From 11 films with (11-20) faces that contain tin, a crystal is to be identified whose ionisation energy is 4.65 eV, within 0.09 eV. The ionisation energy is obtained one candidate at a time from PBE calculations in SIESTA 5.4.2. The structures entering these calculations were taken from an earlier relaxation with PBEsol. Earlier calculations give the following values of band gap for the candidates.

```
candidate         crystal structure             film  band gap (eV)
GeSn2C(11-20)                   R3m            5.9 Å          0.198
SnGeSiC(11-20)                  R3m            3.7 Å          0.836
Si2GeSn(11-20)                  R3m  4.1 Å, H-capped          2.076
GeSn(11-20)                    P3m1  8.6 Å, H-capped          0.734
Si3GeSnC3(11-20)                R3m            6.7 Å          0.230
SiGeSn(11-20)                  P3m1  8.3 Å, H-capped          1.138
SrMoSnO6(11-20)                P312            8.0 Å          1.408
CdSnO3(11-20)                   R-3            5.5 Å          1.408
Ge2Sn3C(11-20)                 P3m1            4.1 Å          0.415
Si2Ge3Sn(11-20)                P3m1  4.1 Å, H-capped          2.140
Si2GeSnC2(11-20)               P3m1            7.0 Å          0.000
```

Since earlier results for films with (11-20) faces that contain tin show that a larger band gap mostly accompanies a higher ionisation energy, this relation serves as a guide in choosing among the candidates. The search begins with Si3GeSnC3(11-20). Its ionisation energy is calculated to be 4.43 eV. The value is too low. Taking GeSn(11-20) next, whose band gap is 0.734 eV and thus larger, gives 4.45 eV. Since the value is too low, a candidate with a larger band gap is chosen, namely SnGeSiC(11-20) (0.836 eV). The calculation gives 4.78 eV. Since the required band gap should lie between 0.734 eV and 0.836 eV, as the results and the guiding rule indicate, and since no untried candidate has a band gap in that interval, the search closes without a result. The closest value found was SnGeSiC(11-20)'s, 4.78 eV.